### Finding the shear strain between [100] and [010] that gives VCoSi (Pnma) a chosen mean nearest-neighbour distance

Calculations with PBEsol, run in VASP, can tell us at which shear strain between [100] and [010] the mean nearest-neighbour distance of VCoSi (Pnma) comes to 2.2889 Å, within a tolerance of 0.0020 Å. Only the following settings can be computed: 0, +1.8, +3.6 and +5.4 %.

The search opens at 0 %, with a result of 2.3102 Å. The first run already used a setting at one end of the available range, and its result came out too high. That leaves only settings on one side to try, so the next run uses +1.8 %. It gives 2.2992 Å. Following a straight line through the latest two runs leads to roughly +3.5 %. At +3.6 %, the closest setting, the value is 2.2884 Å. That result lies within the tolerance, and the search ends here, after three runs.

A summary of all these runs, in the order in which they were made, is given in the table.

```
strain (%),mean nearest-neighbour distance (Å)
0,2.3102
1.8,2.2992
3.6,2.2884
```